Calculations with PET-OMat-S, run in UPET, are used to find the biaxial strain in the (010) plane that brings the density of W3Si5Ge (Cm) to 10.60 g/cm³, allowing 0.03 g/cm³ either way. Any answer has to come from a short list, since runs are available at -3, -2, -1 and 0 % and nowhere in between.

We begin at 0 %, which yields 10.11 g/cm³. Because stretching a crystal usually lowers its density, a value that is too low points towards -1 %. Running that setting yields 10.27 g/cm³. A straight line through the last two runs reaches the target at about -3.1 %. The nearest available setting is -3 %, which gives 10.62 g/cm³. The result is within the tolerance, so the search finishes after three runs.